# The pressure required for a prescribed lattice parameter b in HfPtTe4 (P2/m)

At which pressure does HfPtTe4 (P2/m) attain a lattice parameter b of 4.01 Å within 0.01 Å? I address this question with rVV10 in VASP. I could only run calculations at 0, 1, 2 and 4 GPa, so the answer is restricted to these settings.

The initial run at 0 GPa gives a value of 4.09 Å. At this point my result was too high. It is known that pressure usually shortens the lattice parameters, so the next setting I chose was 1 GPa, and it yielded 4.07 Å.

The last two runs, joined by a straight line, put the target at roughly 4.0 GPa. At 4 GPa, the nearest available setting, I find 4.02 Å. This matches the target of 4.01 Å within the tolerance, so I stopped the search after three runs.

The runs are summarized below in the order in which they were made.

| pressure (GPa) | b (Å) |
|---|---|
| 0 | 4.09 |
| 1 | 4.07 |
| 4 | 4.02 |